# The pressure at which LaLuMgO4 (I4mm) reaches the wanted minimum direct gap

In this part we want to find the pressure at which the minimum direct gap of LaLuMgO4 (I4mm) reaches 4.352 eV, within 0.006 eV. To answer this we ran calculations with TASK in GPAW. The geometries were relaxed first, using r2SCAN, and then kept fixed for these calculations. Only the settings 0, 3, 6, 9 and 12 GPa were possible for the runs.

At 9 GPa, the result is 4.303 eV. That falls short of the target. To find out which direction helps, we made a second run at 6 GPa and got 4.335 eV. Following a straight line through the two latest points, the target should be at roughly 4.4 GPa. At 3 GPa, the closest setting available, we get 4.367 eV. Neither 3 GPa nor 6 GPa gets within the tolerance of the target, even though 4.352 eV lies between their results and no setting lies between them. The best we have is 3 GPa at 4.367 eV. Interpolating linearly gives an estimate of about 4.4 GPa.

The table below lists all the runs described above, in the order in which they were made.

```
pressure (GPa)  minimum direct gap (eV)
9                                 4.303
6                                 4.335
3                                 4.367
```